## Identification of a crystal of prescribed effective electron mass among crystals that contain niobium

The question is which of 8 crystals that contain niobium has an effective electron mass of 0.555 mₑ, within 0.070 mₑ. Candidates were calculated one after another with PBE using SIESTA. Prior to these calculations, the structures were relaxed with LDA.

The minimum direct gap of each candidate, as known from earlier calculations, is listed in the following table.

| candidate | structure | minimum direct gap (eV) |
|---|---|---|
| Sr2NbGaO6 | P4/mmm | 1.468 |
| NaZrNbPbO6 | F-43m | 2.479 |
| ScNbSiGeO8 | I-4m2 | 3.456 |
| NaNbSeS | P-6m2 | 0.911 |
| NbAlSiGeO8 | I-4m2 | 3.793 |
| Ta3NbO10 | Pm | 2.800 |
| YNbSiGeO8 | I-4m2 | 3.179 |
| LuNbSiGeO8 | I-4m2 | 3.209 |

The selection was guided by earlier results for crystals that contain niobium, in which a larger minimum direct gap is mostly accompanied by a larger effective electron mass.

The search was begun with ScNbSiGeO8, for which 2.250 mₑ was obtained.

This result is too high, so a candidate with a smaller minimum direct gap was taken next: Sr2NbGaO6, with a minimum direct gap of 1.468 eV. It gave 0.403 mₑ.

Too low a result led to the choice of a crystal with a larger minimum direct gap, namely NaZrNbPbO6 (2.479 eV), which yielded 0.505 mₑ.

The search was accordingly concluded, this crystal being the one that was looked for.